The task is to find, among 8 crystals of space group I-4m2 that contain phosphorus, a crystal whose formation energy is -0.412 eV/atom within 0.020 eV/atom. Each candidate is calculated in turn with PBEsol, using Quantum ESPRESSO 7.5. The following table gives the known mean atomic mass for every candidate.

```
candidate,mean atomic mass (u)
Ga2InSbP2,73.00
GaIn2Bi2P,124.72
Ga3AsP2,57.67
CaMnCoP2,43.18
Al3AsP2,36.30
In3AsP2,80.22
Al3Ga2As4P,55.11
SrLiGaP2,45.25
```

Earlier results for crystals of space group I-4m2 that contain phosphorus show that those with a higher mean atomic mass mostly have a higher formation energy. This guides the choice of the next candidate.

Starting with GaIn2Bi2P, the formation energy comes out as 0.021 eV/atom. Too high, so we move to a lower mean atomic mass. For In3AsP2, with 80.22 u, the result is -0.199 eV/atom. From a straight line through the two latest results, the target lies at a mean atomic mass of roughly 37.14 u. We take Al3AsP2, with 36.30 u, and obtain -0.526 eV/atom. A straight line through the last two results puts the target at a mean atomic mass of about 51.61 u. Of the remaining candidates, Al3Ga2As4P comes nearest, at 55.11 u, and gives -0.406 eV/atom. That meets the tolerance. The search ends here after four runs.